Using CHGNet 0.3.0 in the chgnet package, we vary the strain along a shortest lattice vector under uniaxial stress for BiSb5Te6Se3 (single layer) until its film height comes to 7.017 Å, within 0.005 Å. We can run the calculations at -1.5, -0.75, 0, +0.75 and +1.5 %, and at no other settings.

We start at 0 % and obtain 7.059 Å.

This is too high, and one run does not tell us which way to go. A second run at +0.75 % gives 7.032 Å.

A linear estimate from the last two runs puts the target near +1.17 %. We run at +1.5 %, the closest setting available, and get 7.007 Å.

Neither +0.75 % nor +1.5 % gives a result within the tolerance, although the target of 7.017 Å lies between them and no setting lies between the two. Of these, +1.5 % is closest, with 7.007 Å. Drawing a straight line between the two results, the target would be reached at about +1.20 %.